Among 14 crystals of space group R32, a crystal with a band gap of 3.29 eV (tolerance 0.20 eV) is sought. Each candidate is calculated separately with PW91 in GPAW 26.7.0. The geometries are those obtained from an earlier relaxation with PBEsol.

Candidates and their known mean atomic mass:

```
candidate	mean atomic mass (u)
SrAl2SnO6	36
LaYAl2O6	38
ZnSiO3	28
LaAl2BiO6	50
ScAl2BiO6	40
CsLiBi2O6	65
SrZrAl2O6	33
NaLiBi2O6	54
SrZrFe2O6	39
ZnCdC2O6	30
CoSnO3	45
SrHfAl2O6	42
TiAl2BiO6	41
MnSnO3	44
```

Earlier results for crystals of space group R32 show that those with a higher mean atomic mass mostly have a smaller band gap. This guides the choice of candidates.

The first candidate is CoSnO3. Its band gap is 0.00 eV. Below target. Selecting a lower mean atomic mass: ZnSiO3, mean atomic mass 28 u, result 3.30 eV. The value lies within the tolerance around the target of 3.29 eV, so this crystal is the one sought.